We want to find the biaxial strain in the (001) plane at which TiSi2O6 (C222) has a volume per atom of 15.869 Å³, within 0.020 Å³. The runs are done with PBE in VASP. Keep in mind that calculations are available only at -3, -2, -1 and 0 %, so the answer has to be one of these settings.

The calculation at -3 % comes out at 15.594 Å³. So far the result is too low. Recall that stretching a crystal usually gives it more volume. Following that, we try -2 % next and obtain 15.735 Å³. A straight line through the last two runs reaches the target at about -1.0 %. The nearest available setting is -1 %, which gives 15.867 Å³. This meets the target of 15.869 Å³ within the tolerance, so no further runs are needed.

To close, the table shows all runs in the order in which they were made.

```
strain (%),volume per atom (Å³)
-3,15.594
-2,15.735
-1,15.867
```